**Finding the biaxial strain in the (0001) plane that gives MgI2 (CdI2 type) a desired minimum direct gap**

We want to find the biaxial strain in the (0001) plane at which MgI2 (CdI2 type) has a minimum direct gap of 3.13 eV, to within 0.02 eV, using LDA calculations in FLEUR MaX-R8.1. Before these calculations, all structures were relaxed with PBE+D3(BJ). Calculations are available only at the following settings: -1.2, 0, +1.2 and +2.4 %.

The search opens with a run at 0 %, which gives 3.49 eV.

Since the result is too high and one point says nothing about the trend, we add a run at +2.4 %. It gives 3.14 eV.

With that, the target is met within the tolerance, and the search ends.